Target: a mean nearest-neighbour distance of 3.025 Å, within 0.010 Å. The candidates are 15 crystals that contain tellurium. We run MACE-MPA-0+D3(BJ) calculations in MACE 0.3.16, one crystal after another. The mean atomic mass is already known for every candidate. It is listed below.

```
candidate    structure  mean atomic mass (u)
Bi4TeSe2S3        P2/m                121.76
MgCd3Te2Se2         Pm                 96.83
In8Te2Se3S3       P3m1                 94.18
SbAsTeSe2          R3m                 96.44
CrSiTe3            R-3                 92.58
W3MoTeSe7           Pm                110.66
In4TeSeS2         P3m1                 91.25
Mo2TeSe3          Imm2                 92.74
AlGaCu2Te4         I-4                 91.77
Ga2Tl2TeSe3       P3m1                114.09
InBi2SbTe6          Pm                142.01
AlCd2AuTe4       I-42m                119.90
Cd4HgTe5          Imm2                128.82
CrTeO6              Pm                 34.45
ScSb3Te4Se2        R3m                107.86
```

For crystals that contain tellurium, earlier results link mean atomic mass and mean nearest-neighbour distance. A higher mean atomic mass usually means a larger mean nearest-neighbour distance. The choice follows that link. We start with MgCd3Te2Se2. The result is 2.671 Å. The value falls short. Cd4HgTe5 has a higher mean atomic mass, namely 128.82 u. We calculate it and get 2.833 Å. This is too low. So we pick a crystal with a higher mean atomic mass: InBi2SbTe6, at 142.01 u. It gives 3.018 Å. The result is close enough to the target. So this crystal is the one we wanted.